Using PBEsol in GPAW, we calculated the band gap for one candidate at a time in order to find which of 9 crystals that contain barium reaches 0.583 eV within 0.100 eV.

For reference, the previously calculated formation energy of each candidate is given in the table.

| candidate | formation energy (eV/atom) |
|---|---|
| BaMoSe4 (I4_1/a) | -0.757 |
| Ba2CaReS6 (I4/m) | -1.296 |
| BaGeO3 (P2_12_12_1) | -2.312 |
| BaSiO3 (Amm2) | -2.729 |
| BaTiO3 (I4/m) | -3.019 |
| BaCa2As2 (Cmc2_1) | -1.138 |
| Ba2PCl (R-3m) | -1.700 |
| BaSr2Sn3O9 (P4/mmm) | -2.293 |
| BaLi4MgSi2 (Pmm2) | -0.198 |

Among crystals that contain barium, earlier results show that a higher formation energy generally goes with a smaller band gap. This trend guided the choice of candidates.

1. The search started with BaLi4MgSi2, yielding 0.000 eV.
2. With the result below the target, the search moved to BaMoSe4, whose formation energy is lower at -0.757 eV/atom, and obtained 0.445 eV.
3. A linear estimate based on the two latest results puts the target near a formation energy of -0.930 eV/atom. The nearest remaining candidate is BaCa2As2, with -1.138 eV/atom, which yielded 0.613 eV.

This crystal thus satisfies the target of 0.583 eV and concludes the search.